**Setting the in-plane stress of Sc6InN7 (R-3m) by varying the biaxial strain in the (0001) plane**

The target is an in-plane stress of 6.1 GPa for Sc6InN7 (R-3m), with a tolerance of 1.0 GPa. The setting to be varied is the biaxial strain in the (0001) plane. All runs use MACE-MPA-0 in MACE. Runs are possible at -3, -1.5, +1.5 and +3 %, and at no other setting.

The search starts at −3 %, which gives −15.8 GPa.

So far the result is too low. It is known that more stretching needs more tensile stress. The search therefore moves to +1.5 %. The value there is 6.5 GPa. This lies within the tolerance of the target, so the search ends.